We search 10 crystals of space group P3m1 for an effective electron mass of 0.959 mₑ, within 0.030 mₑ. Each candidate needs its own calculation. These use PBEsol in VASP.

The table below lists the minimum direct gap of each candidate from earlier calculations.

```
candidate    minimum direct gap (eV)
Al4As3P                         1.72
ZnSnSe2                         0.94
Rb2KNb3O9                       2.51
HgPb3S4                         0.92
AlGaBN3                         3.30
Lu2YSc3O9                       3.82
Be3Cd3SeS5                      1.61
Mg2Cd4Se3S3                     1.08
Be3HgSe2S2                      1.36
YScO3                           4.03
```

We know something about crystals of space group P3m1 from earlier results. Their minimum direct gap and effective electron mass mostly rise together. So a candidate with a larger minimum direct gap likely has a larger effective electron mass.

We start with ZnSnSe2. The result is 0.378 mₑ. The last result is too low. We therefore try Rb2KNb3O9, whose minimum direct gap of 2.51 eV is larger. This gives 0.785 mₑ. A straight line through the last two results puts the target at a minimum direct gap of about 3.18 eV. Of the remaining candidates, AlGaBN3 comes nearest, with 3.30 eV. It gives 0.403 mₑ. The value for AlGaBN3 is further from the target than before. The minimum direct gap alone does not decide the outcome. We keep searching. We are below the target. Next is YScO3, with a larger minimum direct gap of 4.03 eV. Its result is 0.953 mₑ. The result is close enough to the target. This crystal is the answer.